Among 10 crystals that contain gallium, we are looking for one whose band gap is 2.2 eV, to within 0.1 eV. Each candidate is calculated in turn with SCAN in GPAW 26.7.0. The atomic positions and cell shapes were relaxed in advance, using r2SCAN.

For every candidate, the mean atomic mass is known in advance and listed below.

```
candidate   structure  mean atomic mass (u)
GaTlTeSe         P4mm                 120.2
Ga2CuPS2        I-4m2                  49.7
Ga3SbAs2         P3m1                  80.1
Al2GaInS6          R3                  43.1
GaInAg2S4         I-4                  66.1
GaInAu2S4         I-4                  88.3
GaInSbAs           Cm                  95.3
GaInCu2Se4        I-4                  78.4
Al2GaAsP2        P3m1                  43.4
Ga2SbAs2P          Cm                  73.7
```

Earlier results for crystals that contain gallium show that those with a higher mean atomic mass mostly have a smaller band gap. We use this to guide the choice among the candidates.

First up is GaInAu2S4. Its band gap is 0.0 eV.

We are too low, which points to a crystal with a lower mean atomic mass. With 43.1 u, Al2GaInS6 fits, and it gives 2.1 eV.

This is the crystal that meets the target, found after two runs.